We look for a crystal among 13 crystals that contain vanadium with a formation energy of -1.26 eV/atom. A deviation of up to 0.10 eV/atom is accepted. Each candidate is calculated separately with the unnamed code at the PBEsol level. The table below shows the volume per atom for each candidate. These values come from earlier calculations.

```
candidate  structure  volume per atom (Å³)
TiV3O6            R3                 9.678
TaVPC          P-6m2                15.138
Ti3VSi3Ge         Pm                14.163
V6SnSb          Pm-3                14.578
VW             Fd-3m                14.330
TaVN2           Imm2                 9.579
TaVW2         P4/mmm                15.419
Hf2NbVN4        C2/m                10.512
VMo4Si2Ge     I4/mcm                14.009
BaVS3       P6_3/mmc                20.922
VAu7           Fm-3m                16.806
Ta2VCN2           Pm                10.689
Ca2VMnO6      P4/mmm                10.454
```

Among crystals that contain vanadium, a larger volume per atom mostly goes with a higher formation energy. This comes from earlier results. It helps us pick the next candidate.

1. The search begins with VMo4Si2Ge, which gives -0.42 eV/atom.
2. The result is above the target. The next candidate should have a smaller volume per atom. We take Ta2VCN2, whose volume per atom is 10.689 Å³, and get -0.88 eV/atom.
3. Since the value is too high, we look for a smaller volume per atom. TaVN2 has 9.579 Å³. It gives -1.33 eV/atom.

The result is close enough to the target. So this crystal is the one we wanted.